Among 9 crystals that contain antimony, we search for one with a shear modulus of 36.12 GPa within 0.60 GPa, calculating each candidate separately with PET-MAD-S 1.6 in UPET.

The table below lists the mean nearest-neighbour distance of every candidate, taken from earlier calculations.

<table>
<tr><th>candidate</th><th>structure</th><th>mean nearest-neighbour distance (Å)</th></tr>
<tr><td>Al4SbAs3</td><td>Pmm2</td><td>2.49</td></tr>
<tr><td>GaInTlSb3</td><td>Imm2</td><td>2.77</td></tr>
<tr><td>ZnSiSbAs</td><td>I2_12_12_1</td><td>2.47</td></tr>
<tr><td>Al2Ga2BiSb3</td><td>Pmm2</td><td>2.68</td></tr>
<tr><td>Al3GaSb2As2</td><td>Pmm2</td><td>2.53</td></tr>
<tr><td>Ga3In2Sb5</td><td>R3m</td><td>2.70</td></tr>
<tr><td>Al2GaInSb4</td><td>P1</td><td>2.69</td></tr>
<tr><td>Cs2AuSbI6</td><td>P4/mmm</td><td>3.19</td></tr>
<tr><td>AlGa2SbP2</td><td>I-4m2</td><td>2.43</td></tr>
</table>

Among crystals that contain antimony, a larger mean nearest-neighbour distance has mostly come with a lower shear modulus in earlier results. The search used this to decide which candidate to try.

1. Al2GaInSb4 is calculated first, with a result of 24.63 GPa.
2. Because this is too low, we move to a smaller mean nearest-neighbour distance and calculate AlGa2SbP2, whose mean nearest-neighbour distance is 2.43 Å. This gives 41.09 GPa.
3. The last two results give a linear estimate of about 2.51 Å for the mean nearest-neighbour distance. Among the candidates left, Al4SbAs3 is closest with 2.49 Å, and its result is 36.50 GPa.

The search stopped here, since this crystal gives the required value within the tolerance.